# Search among crystals of three elements for a target minimum direct gap

The question addressed was which of 11 crystals of three elements would have a minimum direct gap of 1.61 eV with a tolerance of 0.10 eV. Calculations with r2SCAN in VASP 6.6.1 were performed on one candidate at a time. The atomic positions and cell shapes were taken from an earlier relaxation with PBEsol. Values of the mean atomic mass, already known for every candidate, are given in the table below.

| candidate | mean atomic mass (u) |
|---|---|
| Ga4InP5 (R3m) | 54.86 |
| AlGaO3 (Pmn2_1) | 28.94 |
| Al2AsP (Cm) | 39.96 |
| NaCu7O4 (P2/m) | 44.32 |
| BiSbSe3 (Cc) | 113.53 |
| SiGeO4 (Cmmm) | 27.45 |
| TiSiC2 (P-4m2) | 24.99 |
| ZrSiO4 (P-4m2) | 30.55 |
| Sr4GeBr4 (P-43m) | 82.53 |
| Na6S5O (P3) | 26.19 |
| Li3PO4 (I4/mmm) | 14.47 |

Earlier work on crystals of three elements had shown a general tendency for a higher mean atomic mass to accompany a smaller minimum direct gap, and the search followed this tendency. The first calculation, for Sr4GeBr4, yielded 0.43 eV. To raise the result, a candidate with a lower mean atomic mass was selected, namely Ga4InP5 (54.86 u). It gave 1.54 eV. The value agreed with the target of 1.61 eV, so this crystal was taken as the one sought.